Searching crystals with the rock-salt structure for a target Grüneisen parameter

Goal: a Grüneisen parameter of 2.24 ± 0.04 among 12 crystals with the rock-salt structure. Candidates are calculated one by one (PBE, Quantum ESPRESSO).

From earlier calculations, the candidates have the following formation energies.

```
candidate	formation energy (eV/atom)
YS	-2.032
BaO	-2.470
InTe	-0.305
PbSe	-0.577
MgTe	-0.814
CaTe	-1.659
SrTe	-1.748
NiH	-0.037
NbC	-0.613
SrS	-2.170
BaTe	-1.809
CaSe	-2.030
```

For crystals with the rock-salt structure, earlier results link a higher formation energy mostly to a larger Grüneisen parameter. The next candidate is picked accordingly.

MgTe comes first and yields 2.00. Below the target, so a higher formation energy is needed: InTe, at -0.305 eV/atom, gives 2.25. The result meets 2.24 within the tolerance, and this crystal is the one looked for.